Selecting from lithium-doped crystals by maximum gap near the Fermi level

Calculations with PBEsol in the unnamed code, one candidate at a time, look for a maximum gap near the Fermi level of 1.87 eV within 0.06 eV among 11 lithium-doped crystals.

From previous calculations, the candidates have the following distances to the site's neighbours:

```
candidate,crystal structure,defect,mean distance to neighbours (Å)
GeO2,Pbcn,"Li-doped, cell of 24 atoms",1.99
ZnNi3O4,R-3m,"Li-doped, cell of 32 atoms",2.15
MgZnCdO3,Cm,"Li-doped, cell of 36 atoms",2.00
Cd5HgSe5S,R3,"Li-doped, cell of 24 atoms",2.51
Pb3Se2S,Immm,"Li-doped, cell of 30 atoms",2.94
Zn3Ga2Se6,R3,"Li-doped, cell of 33 atoms",2.46
ZnSiN2,I-42d,"Li-doped, cell of 32 atoms",2.06
Bi2SeO2,I4/mmm,"Li-doped, cell of 25 atoms",2.05
BeCdHgSe3,P3m1,"Li-doped, cell of 24 atoms",2.57
Pb6Te2Se3S,P3m1,"Li-doped, cell of 36 atoms",2.96
MgZn5Te3S3,Pm,"Li-doped, cell of 24 atoms",2.53
```

Previous results for lithium-doped crystals mostly pair a larger distance to the site's neighbours with a smaller maximum gap near the Fermi level, and candidates are chosen accordingly.

The first candidate, Li-doped ZnNi3O4, gives 0.29 eV. Since the target is undershot, the next candidate is Li-doped GeO2, whose distance to the site's neighbours is smaller at 1.99 Å, and it returns 1.90 eV. Match found after two runs: this crystal meets 1.87 eV within tolerance.